How the volume per atom of HfTi3Si3Ge (Pm) responds to biaxial strain in the (010) plane

We seek the biaxial strain in the (010) plane for which the volume per atom of HfTi3Si3Ge (Pm) equals 15.05 Å³ within 0.03 Å³. The calculations are done with PET-OMAD-S using UPET. Runs were possible only at the settings -1.6, -0.8, 0, +0.8 and +1.6 %.

At 0 %, the calculation yields 15.37 Å³.
The result so far is too high. It is known that stretching a crystal usually gives it more volume. The next run therefore uses -1.6 %. It gives 15.06 Å³.
The search stops here. The setting -1.6 % yields 15.06 Å³, meeting the target after two runs.